Among 14 films with (10-10) faces, one with an ionisation energy of 6.3 eV, within 0.1 eV, is sought. Candidates are calculated one at a time with HSE06@PBE in GPAW 26.7.0. The crystal structures were relaxed beforehand with r2SCAN.

Earlier calculations give the band gap of each candidate, as listed below.

| candidate | crystal structure | film | band gap (eV) |
|---|---|---|---|
| SiC(10-10) | wurtzite | 13.4 Å, H-capped | 3.58 |
| KBiS2(10-10) | R-3m | 7.2 Å | 1.05 |
| SiSn(10-10) | wurtzite | 11.0 Å, H-capped | 1.34 |
| AlGaInAs3(10-10) | P6_3mc | 7.1 Å | 1.65 |
| CdPbSe2(10-10) | P6_3mc | 3.7 Å | 1.88 |
| CdS(10-10) | NiAs type | 9.9 Å | 1.35 |
| AlInO3(10-10) | P6_3/mmc | 11.4 Å | 2.96 |
| NaLaTe2(10-10) | R-3m | 5.3 Å | 1.70 |
| MgO(10-10) | wurtzite | 8.6 Å | 4.49 |
| CdPbSeS(10-10) | P6_3mc | 3.6 Å | 2.09 |
| CdSe(10-10) | wurtzite | 7.5 Å | 2.10 |
| Mg3Se2S(10-10) | P-3m1 | 13.1 Å | 1.76 |
| ZnSe(10-10) | P6_3mc | 3.4 Å | 3.17 |
| BeS(10-10) | wurtzite | 14.8 Å | 4.56 |

Earlier results for films with (10-10) faces link band gap and ionisation energy: where the band gap is larger, the ionisation energy is mostly higher. This rule guides the search.

The first candidate is ZnSe(10-10), and its ionisation energy comes out as 6.5 eV. Since the value is too high, AlInO3(10-10) follows, with its smaller band gap of 2.96 eV. The result is 6.8 eV. The result for AlInO3(10-10) moved away from the target, against the rule of thumb, so band gap is not all that counts. The search goes on. Since the value is too high, CdSe(10-10) follows, with its smaller band gap of 2.10 eV. The result is 6.3 eV. It is therefore the crystal that was sought, and no further candidates need checking.